We look for the share of Ir replaced by Rh at which AlIr (CsCl type) has a longitudinal speed of sound of 5.7 km/s, within 0.1 km/s, using PET-OMAD-S calculations in UPET. Calculations are available only at the following settings: 0, 25, 50, 75 and 100 %.

At 0 %, the result is 5.3 km/s.
Starting at an extreme setting gave a value below the target. The remaining candidates therefore all lie on one side, and 25 % is tried next. The result is 5.5 km/s.
The last two runs, joined by a straight line, point to about 50 %. The run at 50 %, the nearest setting, gives 5.7 km/s.
The search is complete, since the result now meets the target of 5.7 km/s within the tolerance. It used three runs.